Question: at which share of Ga replaced by Al does Ga2BP3 (Pm) reach a transverse speed of sound of 3.50 km/s, to within 0.03 km/s? The answer comes from SevenNet-0+D3(BJ) calculations run in SevenNet. The available runs cover 0, 25, 50 and 75 %, and nothing in between or beyond.

At 50 %, the first result is 3.27 km/s. Too low so far. To see which way the value moves, we add a run at 0 %, which gives 2.88 km/s.

From the last two runs, a linear estimate gives roughly 79 %. The next run is at 75 %, the nearest available, and gives 3.48 km/s. It is within the tolerance, so the search is done after three runs.